# Looking for the right mean nearest-neighbour distance among crystals that contain silver

Here we search for a mean nearest-neighbour distance of 2.7850 Å, within 0.0300 Å, among 11 crystals that contain silver. Candidates are calculated one at a time with MACE-MPA-0 in MACE 0.3.16.

The table below lists the mean atomic mass of each candidate, which is already known.

| candidate | mean atomic mass (u) |
|---|---|
| AgPd2Sn (P4/mmm) | 109.86 |
| Al6Ni3Ag (P-3m1) | 44.58 |
| Cr3Ag2TeSe5S (P31m) | 77.19 |
| Rb2KCr2AgO8 (P-3m1) | 39.28 |
| In4Ag3Sn (P4mm) | 112.70 |
| GaCd2AgO4 (I-4) | 58.30 |
| ZrAgGe (I4/mmm) | 90.57 |
| AgAuPd4Sn4 (Pm) | 120.54 |
| InCuAg (I4mm) | 95.41 |
| CuAg2AsS4 (Ama2) | 60.31 |
| Li3Ag2BrCl4 (R3m) | 45.83 |

To choose the next candidate, we use a trend seen in earlier results for crystals that contain silver: those with a higher mean atomic mass mostly have a larger mean nearest-neighbour distance. For Rb2KCr2AgO8, our first candidate, the calculation gives 1.9882 Å. The result is below the target. We therefore pick a crystal with a higher mean atomic mass, AgPd2Sn (109.86 u), and get 2.8416 Å. We need a lower result, which points to a lower mean atomic mass. InCuAg, with 95.41 u, gives 2.7855 Å. The result is within the tolerance, and this crystal is the one the search was after.